I searched for the biaxial strain in its plane that gave VBrO (single layer) a work function of 5.08 eV within 0.01 eV, calculating each setting with revPBE in SIESTA. I was limited to runs at 0, +1, +2 and +4 %, so no intermediate settings were tried.

My first run was at +4 %. It gave 5.30 eV. The result from the first run, made at an end setting, was too high. Because no setting existed past that end, the search could only continue in one direction, and +2 % gave 5.15 eV.

The last two runs, joined by a straight line, pointed to about +1.1 %. The closest setting I could use was +1 %, and it gave 5.09 eV. That was within the tolerance of the target, so the search stopped there.